We want to know at what biaxial strain in the (0001) plane the density of SiC (R3m) comes to 3.16 g/cm³, give or take 0.01 g/cm³. To find out, we run EDIP in LAMMPS. The available settings are -2, -1, 0, +1 and +2 %. Nothing in between can be computed.

At 0 %, our first calculation gives 3.21 g/cm³. We know that stretching a crystal usually lowers its density. With the current value too high, that points towards +2 %, and the run there gives 3.12 g/cm³. Drawing a straight line through the last two results, the target lies near +1.1 %. The nearest available setting, +1 %, gives 3.16 g/cm³. That is close enough to 3.16 g/cm³, and the search ends after three runs.